## Finding the biaxial strain in the (001) plane that gives Ba2Bi2O5 (P2_1/c) a chosen effective hole mass

Target: an effective hole mass of 1.567 mₑ for Ba2Bi2O5 (P2_1/c), within 0.020 mₑ. The setting to vary is the biaxial strain in the (001) plane. All runs use BLYP in SIESTA. Relaxation of the structures was done first, with r2SCAN. The search is limited to -1.2, 0, +1.2 and +2.4 %. Runs cannot be made at any other setting.

The search starts at 0 %. The result is 1.499 mₑ. The result lies below the target. A second setting is needed to see the trend. At +2.4 %, the value is 1.606 mₑ. A straight line through the last two runs reaches the target at about +1.5 %. The nearest available setting is +1.2 %. It gives 1.531 mₑ. The search ends without a match. The results for +1.2 % and +2.4 % bracket 1.567 mₑ. No setting lies between them. Neither is close enough. The best is +1.2 %, which gives 1.531 mₑ. A line through both results crosses the target near +1.8 %.